BiFeO3 (R3c): finding the pressure that gives a chosen mean nearest-neighbour distance

Goal: find the pressure at which BiFeO3 (R3c) has a mean nearest-neighbour distance of 2.0072 Å (±0.0009 Å). All runs used PBEsol in VASP. Runs are only available at 0, 2.5, 5, 7.5 and 10 GPa.

Starting at 0 GPa: 2.0107 Å. Since pressure usually brings the atoms closer together and the value so far is too high, 5 GPa is the next setting to try. It gives 2.0027 Å. Drawing a straight line through the last two results gives about 2.2 GPa. At 2.5 GPa, the closest setting, the result is 2.0069 Å. Close enough to 2.0072 Å, so that ends the search after three runs.